We determine the share of O replaced by Te at which the mean nearest-neighbour distance of SrO (rock salt) reaches 3.213 Å within 0.040 Å, using PBEsol calculations in GPAW. Calculations are available only at the following settings: 0, 25, 50, 75 and 100 %.

An initial run at 25 % gives 2.853 Å. The result is below the target. A single run does not indicate the direction, so 50 % is tested next, giving 3.047 Å. Taking the last two results as linear gives about 71 % for the target. The nearest available setting is 75 %, with 3.196 Å. This lies within the tolerance, and the search ends.